### Picking one of the crystals that contain selenium by its minimum direct gap

Among 16 crystals that contain selenium, which one reaches a minimum direct gap of 1.2 eV, within 0.1 eV? We calculate the minimum direct gap with PBE in CP2K, candidate by candidate.

The table gives the known mean atomic mass of each candidate:

| candidate | mean atomic mass (u) |
|---|---|
| SnPbTeSe (Cm) | 133.1 |
| Pb7SeS6 (C2/m) | 123.0 |
| Mg3SeS2 (I-4m2) | 36.0 |
| ZrZnCu2Se4 (I-42m) | 74.9 |
| Mg2SeS (R-3m) | 39.9 |
| Cd2PbSe2S (P-3m1) | 103.7 |
| Li3PSe2S2 (Fmm2) | 34.2 |
| La4ZnHgSe8 (I-4) | 103.8 |
| ZrSe2 (Pbcn) | 83.1 |
| Mg6Te2SeS3 (P3m1) | 48.0 |
| As4TeSeO4 (C2/m) | 57.0 |
| Cd5Se2S3 (R3m) | 81.6 |
| Pb2SeS (Pmn2_1) | 131.4 |
| Sr2Zr2Se3O3 (Pmmm) | 64.3 |
| Pb3Se2S (P-3m1) | 135.3 |
| Pb7Se3S4 (R-3m) | 129.7 |

Earlier results for crystals that contain selenium show a trend. Those with a higher mean atomic mass mostly have a smaller minimum direct gap. We use this to guide the choice.

Starting with Li3PSe2S2, we obtain 2.2 eV. Too high. The next choice is Cd5Se2S3, whose mean atomic mass is higher, at 81.6 u. Its result is 0.6 eV. The linear estimate from the last two results is a mean atomic mass of about 63.8 u. Among the remaining candidates, Sr2Zr2Se3O3 is nearest, with 64.3 u. The result is 0.8 eV. We are below the target. We pick a crystal with a lower mean atomic mass. That is Mg6Te2SeS3, with 48.0 u, and it gives 1.2 eV. The target was 1.2 eV. This crystal meets it, so the search stops here.